The aim is to find the strain along [001] under uniaxial stress at which NdS (rock salt) has a volume per atom of 23.928 Å³ (within 0.030 Å³), using CHGNet 0.3.0 calculations carried out with the chgnet package. At -2.4, -1.2, 0, +1.2 and +2.4 %, and at no other setting, runs could be performed.

The search begins at 0 %, where the result is 23.788 Å³. The value obtained so far is too low. Since stretching a crystal usually gives it more volume, the next run uses +1.2 %, which gives 23.945 Å³. That is close enough to 23.928 Å³, and the search concludes after two runs.